**A search among crystals of space group P6_3/mmc for a target minimum direct gap**

This section searches 12 crystals of space group P6_3/mmc for one whose minimum direct gap equals 1.109 eV, allowing a deviation of 0.060 eV. Each candidate is calculated separately in SIESTA with LDA. For each candidate, the mean nearest-neighbour distance has been determined in previous calculations, as summarised in the table below.

| candidate | mean nearest-neighbour distance (Å) |
|---|---|
| WS2 | 2.394 |
| MoSe2 | 2.528 |
| LiO | 1.773 |
| CuScO2 | 1.877 |
| AlAgO2 | 1.947 |
| PbTe | 3.122 |
| CO2 | 1.365 |
| KZnP | 2.664 |
| KTaO2 | 2.232 |
| YAuO2 | 2.067 |
| ScInO3 | 2.061 |
| SnO2 | 1.919 |

In selecting candidates, use is made of the observation, based on earlier results for crystals of space group P6_3/mmc, that a larger mean nearest-neighbour distance is mostly associated with a smaller minimum direct gap.

The search begins with AlAgO2, for which the calculation gives 2.722 eV. The result is above the target, which points to a crystal with a larger mean nearest-neighbour distance. For KZnP, with a mean nearest-neighbour distance of 2.664 Å, the value obtained is 1.123 eV. For KZnP, the result of 1.123 eV meets the target of 1.109 eV, so the search concludes after two runs.